Setting the density of H9C14I (Pnma) by adjusting the pressure

The question here is at which pressure the density of H9C14I (Pnma) reaches 2.31 g/cm³, to within 0.02 g/cm³. We answer it with rVV10 calculations in the unnamed plane-wave code. Only the settings 0, 1.5, 3 and 6 GPa are available for runs.

At 1.5 GPa, the first value obtained is 2.06 g/cm³.

The current value is too low. It is known that pressure raises the density, so 3 GPa is the sensible next step. The run at 3 GPa gives 2.17 g/cm³.

A linear estimate from the last two runs gives about 4.9 GPa. The nearest setting we can use is 6 GPa, and it yields 2.32 g/cm³.

That is close enough to the target of 2.31 g/cm³, and the search stops after three runs.